# Finding the strain along [0001] under uniaxial stress at which Ge4TeSe3 (R3m) attains a chosen mean nearest-neighbour distance

I sought the strain along [0001] under uniaxial stress at which the mean nearest-neighbour distance of Ge4TeSe3 (R3m) reaches 2.6721 Å within 0.0007 Å, using PBEsol calculations in VASP 6.6.1. Calculations can be carried out only at the following settings: 0, +1.2, +2.4 and +3.6 %.

I began at 0 % and obtained 2.6768 Å.

Starting from an extreme setting gave a value that was too high. With every remaining setting on one side, +2.4 % was tried next, and the result was 2.6670 Å.

From a linear estimate through the last two points, the target should lie at roughly +1.2 %. I chose +1.2 % as the nearest available setting, which gave 2.6719 Å.

With this value inside the tolerance, I stopped the search after three runs in total.